## How the biaxial strain in the (10-10) plane controls the volume per atom of CrRe2 (P-3m1)

For CrRe2 (P-3m1), where does the volume per atom hit 13.68 Å³, to within 0.03 Å³, as we vary the biaxial strain in the (10-10) plane? We find out with PET-MAD-S 1.6 in UPET 0.3.1. What we have to work with is a fixed set of settings, namely -2.4, -1.2, 0 and +1.2 %.

First we try -2.4 %. That gives 13.49 Å³.

What we have so far is too low. Physics helps here: stretching a crystal usually gives it more volume. Following that, the next setting is 0 %, and it gives 13.85 Å³.

The linear estimate from the last two runs is about -1.1 %. We take -1.2 %, as close as we can get, which gives 13.66 Å³.

That result is within the tolerance, and the search ends.

The following table lists each of these runs, from the first one to the last.

```
strain (%)  volume per atom (Å³)
-2.4                       13.49
0                          13.85
-1.2                       13.66
```